Searching among crystals of space group P-3m1 for a crystal with a set elastic constant C44

The task is to find, among 14 crystals of space group P-3m1, one with an elastic constant C44 of 74.1 GPa to within 5.0 GPa. I run SevenNet-l3i5 in SevenNet for one candidate after another.

The mean nearest-neighbour distance of each candidate is known from earlier calculations and is listed below.

```
candidate,mean nearest-neighbour distance (Å)
Al3NiCu,2.43
HfV2C3,2.14
Co2IrSi6,2.31
Cs3Ta2NbO9,2.24
TaMoC2,2.24
CoAgAs2,2.47
LaYMn2O6,2.03
Cu3AuSn4,2.65
CoRu2Si6,2.36
Na3Ta2NbO9,2.16
Al3CuRh,2.48
HgSnPb4Se6,3.03
SrMg2Bi2,3.08
HfCrSb2,2.77
```

For crystals of space group P-3m1, earlier results link a larger mean nearest-neighbour distance to a lower value of elastic constant C44 in most cases. I pick candidates with this in mind.

The first candidate is Co2IrSi6, with an elastic constant C44 of 29.5 GPa. Below the target. A crystal with a smaller mean nearest-neighbour distance comes next, LaYMn2O6 with 2.03 Å, giving 73.7 GPa. This crystal meets the target, and I end the search.